To find the biaxial strain in the (0001) plane that gives Al2O3 (R3m) a minimum direct gap of 5.07 eV within 0.02 eV, I ran r2SCAN calculations in the unnamed plane-wave code. The available settings for runs are -0.75, 0, +0.75 and +1.5 %, and no others.

I started at +0.75 %, which gives 4.92 eV.
That is too low, and one run does not show which way to go, so the second run is at −0.75 %. It gives 5.22 eV.
Drawing a straight line through the last two results puts the target near 0.00 %. I ran the nearest setting, 0 %, and got 5.07 eV.
That is within the tolerance of the target, so the search ends here.